Looking for the biaxial strain in the (001) plane that puts the mean nearest-neighbour distance of YTaO4 (P2/c) at 1.9759 Å to within 0.0006 Å, using PET-MAD-S 1.6 calculations in UPET. The available settings are limited to -1.2, 0, +1.2 and +2.4 %, and the answer must be sought among these.

The first run, at 0 %, gives 1.9726 Å. With the value too low and knowing that stretching a crystal usually moves its atoms apart, we step over to +1.2 %. That run gives 1.9763 Å. That is within the tolerance, so the search stops here after two runs.